This search looked for a crystal among 10 crystals that contain copper whose formation energy was -1.9493 eV/atom to within 0.0600 eV/atom. Each candidate was calculated separately with LDA in CP2K. The following values of mean nearest-neighbour distance, one per candidate, came from earlier calculations.

| candidate | structure | mean nearest-neighbour distance (Å) |
|---|---|---|
| Al2Cu | P4/mmm | 2.47 |
| CuInS2 | P-4m2 | 2.32 |
| AlGaCu2O4 | P-3m1 | 1.86 |
| NiCu | R-3m | 2.45 |
| Ga2InCuO4 | P-6m2 | 1.96 |
| ScCuAsCl | R3m | 2.42 |
| GaIn3Cu4O8 | C2/m | 1.89 |
| CdCu5O6 | Cm | 1.93 |
| MgCu2SiSe2S2 | Fmm2 | 2.25 |
| Ni3Cu3Si2 | Pmm2 | 2.43 |

Among crystals that contain copper, a larger mean nearest-neighbour distance had mostly gone with a higher formation energy in earlier results, and the choice was guided by this.

1. The first calculation, for MgCu2SiSe2S2, gave -0.6625 eV/atom.
2. To bring the value down toward the target, AlGaCu2O4 was taken next for its smaller mean nearest-neighbour distance of 1.86 Å. The result was -1.9278 eV/atom.

The tolerance was met with this crystal, and the search ended.